Which biaxial strain in the (0001) plane gives Al (P6_3/mmc) a volume per atom of 17.067 Å³, within 0.020 Å³? This is determined with PBE in GPAW 26.7.0. The available settings are limited to 0, +1, +2 and +3 %.

The search starts at 0 %, with a result of 16.580 Å³.
The current value is too low. It is known that stretching a crystal usually gives it more volume. The next setting is therefore +2 %, giving 17.008 Å³.
The change was in the right direction but insufficient, so +3 % is next: 17.074 Å³.
That is close enough to the target, so the search stops here.
Between the runs, 17.067 Å³ is reached at about +2.89 % by interpolation.

Each run described above appears in the following table, in chronological order.

| strain (%) | volume per atom (Å³) |
|---|---|
| 0 | 16.580 |
| 2 | 17.008 |
| 3 | 17.074 |